### GaSe (P-6m2): biaxial strain in the (0001) plane needed for a given minimum direct gap

The biaxial strain in the (0001) plane is sought at which the minimum direct gap of GaSe (P-6m2) comes to 0.964 eV, to within 0.040 eV. Runs use HSE06@PBE with GPAW 26.7.0. Structures used here come from an earlier relaxation with PBE+D3(BJ). The answer is limited to the computed settings, which are 0, +1, +2 and +3 %.

The first run, at 0 %, gives 1.495 eV. A value above the target at the end of the range leaves only one direction open. The run with +2 % comes next and gives 0.987 eV. This satisfies the tolerance. No more settings are tried.